Which of 13 crystals that contain sulfur had a density of 4.45 g/cm³, within 0.20 g/cm³? To find out, we calculated the density of one candidate at a time, using PET-OMat-S in UPET. We already had the mean atomic mass of all candidates, as shown in the table below.

| candidate | structure | mean atomic mass (u) |
|---|---|---|
| Ge3Se2S | I4/mmm | 67.98 |
| SO3 | R-3c | 20.01 |
| Ge2SnS3 | Immm | 60.02 |
| LiNbS2 | P6_3/mmc | 40.99 |
| Ga2TeS2 | I4/mmm | 66.23 |
| Na2Li2SeS3 | P3m1 | 29.38 |
| Na4Zn2CS2 | P4/mmm | 33.21 |
| BeCdSeS | Cm | 58.11 |
| SnPb2TeS2 | I4mm | 120.80 |
| BeS | zinc blende | 20.54 |
| Hg2SeS | I-42d | 128.05 |
| CoPd3Te2S2 | P3m1 | 87.19 |
| NaTiS2 | R-3m | 33.74 |

From earlier results we knew that, for crystals that contain sulfur, the density mostly rose with the mean atomic mass. So when we needed a higher density, we looked at candidates with a higher mean atomic mass.

The search started with LiNbS2. The calculation gave 4.24 g/cm³. The result was below the target. We therefore picked BeCdSeS, with a higher mean atomic mass of 58.11 u, and got 4.53 g/cm³. The value lay within the tolerance, so this crystal was the one, and the search was complete after two runs.